Among 11 crystals of space group Cm that contain sulfur, we seek a formation energy of -0.4543 eV/atom, allowing a deviation of 0.0300 eV/atom. Calculations with PBE+D3(BJ) in VASP proceed one candidate at a time.

For each candidate, the volume per atom is already known from previous calculations. The table collects these values.

| candidate | volume per atom (Å³) |
|---|---|
| TaNbS2O2 | 15.9 |
| TaSbS4 | 21.4 |
| WMoTe2S2 | 20.5 |
| TiPt2Se4S2 | 19.9 |
| TiSn2Se5S | 23.5 |
| In3Sb3SeS8 | 23.2 |
| Hf2TaSe4S2 | 22.2 |
| Zr2Sn2Se7S | 24.9 |
| Nb3Se5S | 20.6 |
| In4TeSeS2 | 29.5 |
| SnSeS | 24.1 |

For crystals of space group Cm that contain sulfur, previous results indicate that volume per atom and formation energy mostly rise together, so that a larger volume per atom points to a higher formation energy. This serves as a guide in the search.

We take WMoTe2S2 first and obtain a formation energy of -0.5222 eV/atom.

Since the result falls short of the target, the next candidate has a larger volume per atom. We take TaSbS4 (21.4 Å³) and find -0.5928 eV/atom.

The rule of thumb fails for TaSbS4, whose result lies further from the target. The volume per atom therefore does not determine everything, and we carry on. Since the result falls short of the target, the next candidate has a larger volume per atom. We take Hf2TaSe4S2 (22.2 Å³) and find -1.2453 eV/atom.

The result for Hf2TaSe4S2 moves away from the target, against the rule of thumb, so the volume per atom is not all that counts. We continue the search. We are below the target and move to In4TeSeS2, whose volume per atom of 29.5 Å³ is larger. This gives -0.4615 eV/atom.

This crystal matches the target -0.4543 eV/atom and ends the search after four runs.